At which biaxial strain in the (001) plane does the volume per atom of Fe2SbAs (Amm2) reach 16.40 Å³, within 0.03 Å³? PET-OMat-S calculations in UPET 0.3.1 answer this. Only 0, +1, +2 and +3 % are available as settings for the runs.

The first run, at 0 %, gives 15.83 Å³. The current result is too low. We use the fact that stretching a crystal usually gives it more volume and choose +2 % as the next setting. This run gives 16.20 Å³. A linear estimate puts the target at about +3.1 %. The closest available setting is +3 %, which yields 16.41 Å³. This matches the target 16.40 Å³ within the tolerance, so no further run is needed. The search uses three runs.